**Finding the share of B replaced by Al at which BAs (zinc blende) reaches a wanted lattice parameter a**

Here I determine the share of B replaced by Al at which BAs (zinc blende) reaches a lattice parameter a of 5.11 Å, within 0.05 Å, by calculation with PET-OMat-S in UPET 0.3.1. Only the following settings can be computed: 0, 25, 75 and 100 %.

At 0 % I obtain 4.82 Å. I began with the setting at the end of the range. The value there is too low, so the remaining candidates all lie on one side, and I continue with 75 %, which gives 5.51 Å. A straight line through the last two runs reaches the target at about 32 %. The nearest available setting is 25 %, which gives 5.08 Å. With this I have met the target of 5.11 Å after three runs.